For Ti3MoCN (Imm2), the strain along [010] under uniaxial stress is varied until the mean nearest-neighbour distance reaches 2.059 Å within 0.001 Å, with each run calculated by PBE in SIESTA 5.4.2. At settings other than -3, -1.5, 0, +1.5 and +3 %, no runs could be done.

The search begins at +3 %, and the result there is 2.040 Å. With the first run at the limit of the range and its value too low, only the settings on the far side were left to try. +1.5 % came next and gave 2.044 Å. A linear estimate from the last two runs puts the target at about −4.1 %, so the next run is at −3 %, the nearest setting available. It gives 2.059 Å. This is within the tolerance, so the search ended after three runs.